# Looking through crystals of space group P-31m for the required Young's modulus

Among 11 crystals of space group P-31m, I am looking for one with a Young's modulus of 84 GPa, within 4 GPa. I calculate the Young's modulus one candidate at a time with MACE-MPA-0 in MACE.

Here are the known values of the volume per atom for the candidates, taken from earlier calculations.

```
candidate       volume per atom (Å³)
AlInAg2O4                     13.260
Al5GaAg6O12                   11.678
LiAlPb2O6                     11.857
MgNi5Te6                      19.896
LiInPb2O6                     13.521
CdCu2SnO4                     14.489
LaCrTeO6                      14.457
HfTi5N6                       10.250
LiGaPb2O6                     12.361
ScGaCu2O4                     12.330
AlGa2In3Cu6O12                12.724
```

For crystals of space group P-31m, the Young's modulus is mostly lower where the volume per atom is larger, according to earlier results. This guided my choice.

Starting with HfTi5N6, I get 359 GPa for the Young's modulus. Since the result is too high, I moved to MgNi5Te6, whose volume per atom is larger at 19.896 Å³. The result is 71 GPa. The value is too low. So the next pick is CdCu2SnO4, whose volume per atom is smaller, at 14.489 Å³. It gives 82 GPa. This crystal meets the target of 84 GPa, and I stopped the search here.